At what biaxial strain in the (001) plane does Si2GeSn (P-4m2) attain a density of 4.25 g/cm³, to within 0.01 g/cm³? Calculations with PBEsol in GPAW are used to answer this. Calculations are available only at the following settings: -2, -1, 0, +1 and +2 %.

The first run, at 0 %, gives 4.27 g/cm³.

The result up to this point is too high. Given that stretching a crystal usually lowers its density, the setting +1 % is examined next. It gives 4.22 g/cm³. The search ends without a setting that satisfies the tolerance. Between the neighbouring settings 0 % and +1 % the result passes the target of 4.25 g/cm³, but neither is close enough. The best available is 0 %, at 4.27 g/cm³. Linear interpolation places the target at about +0.4 %.